Search over the biaxial strain in the (100) plane for a target mean nearest-neighbour distance in Ca4HfN4 (P-1)

Objective: the biaxial strain in the (100) plane at which Ca4HfN4 (P-1) has a mean nearest-neighbour distance of 2.220 Å, to within 0.001 Å. Method: r2SCAN as implemented in VASP 6.6.1. Calculations are available only at the following settings: -2, -1, 0, +1 and +2 %.

An initial run at 0 % gives 2.225 Å. The result so far is too high. Given that stretching a crystal usually moves its atoms apart, -2 % is chosen next and yields 2.210 Å. Taking the last two results as linear gives about -0.7 % for the target. The nearest available setting is -1 %, with 2.219 Å. This lies within the tolerance, and the search ends.

For reference, the full set of runs is tabulated below in order of execution.

```
strain (%)  mean nearest-neighbour distance (Å)
0                                         2.225
-2                                        2.210
-1                                        2.219
```